Adjusting biaxial strain in the (001) plane to reach a target volume per atom in SiSe2 (Ibam)

For SiSe2 (Ibam), the biaxial strain in the (001) plane is varied until the volume per atom comes to 27.29 Å³ within 0.20 Å³, with each run calculated by MACE-MPA-0+D3(BJ) in MACE 0.3.16. We can run the calculations at -3, -1.5, 0, +1.5 and +3 %, and at no other settings.

The first run, at 0 %, gives 28.55 Å³.

Our value at this stage is too high, and stretching a crystal usually gives it more volume. The next setting is therefore −3 %, with a result of 27.00 Å³.

The results at −3 % and 0 % lie on either side of the target. A run at −1.5 %, between them, gives 27.77 Å³.

The search ends without a setting that meets the tolerance. Results for the neighbouring settings −3 % and −1.5 % bracket 27.29 Å³, yet both miss it. Closest is −3 %, with 27.00 Å³, and linear interpolation places the target near −2.4 %.